**Picking one of the crystals of four elements by its band gap**

We look for a band gap of 3.13 eV, within 0.20 eV, among 12 crystals of four elements. Each candidate is calculated in turn with PBEsol in SIESTA. Before these calculations, the structures had been relaxed with PBE.

Below, the candidates are listed with their known mean atomic masses.

| candidate | structure | mean atomic mass (u) |
|---|---|---|
| Cs2MnCoI6 | P-3m1 | 114.11 |
| LaYAl2O6 | R32 | 37.78 |
| CaZr2PbO6 | P4/mmm | 52.57 |
| LaYAl2O6 | I-42m | 37.78 |
| La2TiFeO6 | P4/mmm | 47.75 |
| HfNbCN | R3m | 74.35 |
| MgZn3Si4N8 | R-3m | 27.80 |
| HfSi3Pb2N8 | Pm | 56.37 |
| ScTiCN | R3m | 29.71 |
| Sc2TiSiO7 | Cm | 25.26 |
| Ba4SrZr5O15 | Cmmm | 53.32 |
| Al2In2CoAu | R-3m | 89.92 |

Among crystals of four elements, a higher mean atomic mass has mostly gone with a smaller band gap in earlier results. The search uses this to pick candidates.

The first candidate is HfNbCN, with a band gap of 0.00 eV. Since the value lies below the target, we take Sc2TiSiO7, whose mean atomic mass is lower at 25.26 u. Its result is 3.95 eV. Too high, so a higher mean atomic mass is wanted next. LaYAl2O6 (R32), with 37.78 u, gives 4.49 eV. For LaYAl2O6 (R32) the value went the wrong way. This shows that mean atomic mass is only a rough guide, and the search continues. Since the value lies above the target, we take Ba4SrZr5O15, whose mean atomic mass is higher at 53.32 u. Its result is 3.01 eV. This crystal is the one that was looked for, so the search stops here.